We calculate the density of InSiPb (P6_3/mmc) with SCAN in VASP 6.6.1 at several values of the pressure, and stop when it reaches 8.210 g/cm³ within 0.010 g/cm³. At present the workflow accepts just the settings 0, 0.5, 1 and 1.5 GPa.

The first result is 7.991 g/cm³, at 0 GPa. The last run leaves the value too low. It is known that pressure raises the density. Accordingly, the next run takes 0.5 GPa, giving 8.073 g/cm³.

Drawing a straight line through the last two results, we expect the target at about 1.34 GPa. The closest setting we can use is 1.5 GPa, which gives 8.217 g/cm³. This falls within the tolerance, which completes the search in three runs.